A search is made among 16 crystals that contain aluminium for a Debye temperature of 317.40 K, within 5.00 K. One candidate at a time is calculated, with GFN1-xTB in tblite 0.8.0.

Values of mean nearest-neighbour distance from earlier calculations are given for each candidate in the table below.

```
candidate          mean nearest-neighbour distance (Å)
AlGa2As2P (I-4m2)                                 2.43
AlGa2As3 (Cc)                                     2.44
Al3As2P (Imm2)                                    2.38
AlB3P2N2 (Cm)                                     1.76
Al5SbP4 (Imm2)                                    2.39
AlGa4As4P (R3m)                                   2.46
Al3AsP2 (Cm)                                      2.39
AlGa2In3P6 (P31m)                                 2.44
Al2GaIn2P5 (Cm)                                   2.42
Al2AsP (Cm)                                       2.38
Al2InP3 (I-4m2)                                   2.44
AlGa4As5 (R3m)                                    2.47
AlGa4SbAs4 (R3m)                                  2.49
AlGa7As6P2 (R3)                                   2.42
Al2AsP (Pmmm)                                     2.53
Al2AsP (R3m)                                      2.39
```

Earlier results for crystals that contain aluminium show that those with a larger mean nearest-neighbour distance mostly have a lower Debye temperature. This was used to guide the choice.

The first candidate is Al2GaIn2P5, with a Debye temperature of 351.85 K. Since the last value exceeds the target, a candidate with a larger mean nearest-neighbour distance is chosen. AlGa4As4P (2.46 Å) gives 303.07 K. The value lies below the target. A smaller mean nearest-neighbour distance is therefore sought, and AlGa2As3, at 2.44 Å, gives 293.46 K. The rule of thumb fails for AlGa2As3: its result lies further from the target. The mean nearest-neighbour distance therefore does not decide alone. More candidates follow. Since the last value falls short of the target, a candidate with a smaller mean nearest-neighbour distance is chosen. AlGa2As2P (2.43 Å) gives 319.01 K. The target is met by AlGa2As2P, at 319.01 K. The search ends after four runs.